The task is to find the biaxial strain in the (100) plane that gives Cd3Br4Cl2 (P-1) a band gap of 2.68 eV within 0.01 eV. Each run is an LDA calculation in FLEUR. These runs start from structures that had already been relaxed with r2SCAN+D3(BJ). We can run the calculations at -3.6, -2.4, -1.2 and 0 % and at no other setting.

At 0 %, the first calculation gives 2.56 eV. The first result, taken at the outermost setting, was under the target. The search can only move one way from there, so -1.2 % followed, giving 2.64 eV. Still short of the target, though moving the right way. A run further on at -2.4 % gives 2.69 eV. With this result inside the tolerance, the search is complete after three runs. The runs, interpolated, place exactly 2.68 eV at around -2.16 %.